# The surface energy of films that contain barium: a screening study

Which of 10 films that contain barium has a surface energy of 0.474 J/m², within 0.020 J/m²? We calculate the surface energy with PET-OMat-S in UPET 0.3.1, one candidate at a time.

The mean nearest-neighbour distance of each candidate is known from earlier calculations and is listed in the table below.

```
candidate	crystal structure	film	mean nearest-neighbour distance (Å)
BaSe(001)	rock salt	6.6 Å	3.21
BaZn2Ga2(100)	P4/nmm	4.5 Å	2.77
BaNiCuAs2(100)	I-4m2	6.3 Å	2.54
Ba3NaN(11-20)	P6_3/mmc	8.3 Å	3.01
BaHfAs2(11-20)	R-3m	4.0 Å	2.79
Ba2Bi(100)	I4/mmm	10.4 Å	3.58
Ba3Al3SiGe2(10-10)	R32	8.7 Å	2.83
BaCd2As2(10-11)	P-3m1	10.6 Å	2.84
BaNiO3(11-20)	P6_3mc	5.6 Å	2.02
BaGa2As2(010)	P2_1/c	5.1 Å	2.59
```

Among films that contain barium, a larger mean nearest-neighbour distance has mostly gone with a lower surface energy in earlier results. This guides which candidate to try next.

Starting with BaNiCuAs2(100), we obtain 0.620 J/m².

This is too high, so we move to a crystal with a larger mean nearest-neighbour distance: BaHfAs2(11-20), with 2.79 Å. It gives 0.477 J/m².

With this result inside the tolerance, the search stops here, after two runs.